Runs with PBE in VASP search for the pressure that brings the lattice parameter b of GaInO3 (C2/m) to 3.256 Å, within 0.002 Å. At 0, 2.5, 5 and 10 GPa a run is possible, and at no other setting.

Run one: 5 GPa, giving 3.242 Å. The value so far is too low. Since pressure usually shortens the lattice parameters, the next setting is 0 GPa. It gives 3.268 Å. From the last two runs, a linear estimate gives roughly 2.3 GPa. 2.5 GPa is the nearest setting on offer, and it yields 3.255 Å. This lies within the tolerance. Done in three runs.